Of 10 crystals that contain aluminium, which reaches a minimum direct gap of 2.566 eV (tolerance 0.200 eV)? Each candidate is calculated in turn with PW91 in GPAW. All structures had been relaxed with r2SCAN prior to the calculations. Each candidate's mean atomic mass is already available:

<table>
<tr><th>candidate</th><th>structure</th><th>mean atomic mass (u)</th></tr>
<tr><td>Y3Sc3AlN7</td><td>Cm</td><td>37.62</td></tr>
<tr><td>Al2In3BN6</td><td>P3m1</td><td>41.11</td></tr>
<tr><td>Al2Ga3BN6</td><td>P3m1</td><td>29.83</td></tr>
<tr><td>Al2GaSb2As</td><td>Imm2</td><td>73.69</td></tr>
<tr><td>AlIn3N4</td><td>Cm</td><td>53.43</td></tr>
<tr><td>AlPO4</td><td>P3_121</td><td>20.33</td></tr>
<tr><td>LaAl2BiO6</td><td>I-42m</td><td>49.78</td></tr>
<tr><td>ScAlN2</td><td>Cm</td><td>24.99</td></tr>
<tr><td>AlPO4</td><td>C222_1</td><td>20.33</td></tr>
<tr><td>AlNO4</td><td>P3_121</td><td>17.50</td></tr>
</table>

Guide for the search: in crystals that contain aluminium, earlier results pair a higher mean atomic mass mostly with a smaller minimum direct gap.

First run on Al2In3BN6: 0.626 eV.

Since the value is below the target, ScAlN2 follows, with its lower mean atomic mass of 24.99 u. It gives 2.653 eV.

The target was 2.566 eV, and this crystal meets it. Search stopped after two runs.